Which strain along [1-100] under uniaxial stress gives BN (P-6m2) a volume per atom of 9.315 Å³, within 0.009 Å³? Each run is a GFN1-xTB calculation in tblite. Runs are limited to 0, +1, +2 and +3 %.

Run 1 at 0 % yields 9.260 Å³. The last result is too low, and stretching a crystal usually gives it more volume. The next run therefore uses +1 % and gives 9.321 Å³. That is near enough to 9.315 Å³, so the search ends after two runs.